Selecting among crystals that contain sulfur a crystal with a chosen Debye temperature

In this example we ask which of 8 crystals that contain sulfur has a Debye temperature of 304 K, within 4 K. The Debye temperature is calculated for one candidate at a time, using Stillinger-Weber in LAMMPS.

For each candidate, the volume per atom is known from earlier calculations and is shown below.

```
candidate	structure	volume per atom (Å³)
Zn3CdSe3S	R3m	23.24
Hg5Te4S	Imm2	31.72
Cd3SeS2	I-4m2	25.76
Cd4SeS3	P3m1	25.53
ZnHg2S3	Imm2	23.19
Zn2HgS3	I-4m2	21.46
CdHgSeS	Ima2	26.41
CdHgTeS	P3m1	28.99
```

It helps to know a trend seen in earlier results for crystals that contain sulfur: a larger volume per atom usually comes with a lower Debye temperature. We rely on this trend when picking candidates.

The first candidate is Cd4SeS3, with a calculated Debye temperature of 309 K.

Because this is too high, the next run is for Cd3SeS2, a crystal with a larger volume per atom (25.76 Å³). It yields 302 K.

Its value matches the target of 304 K within the tolerance, so this crystal is the one we sought.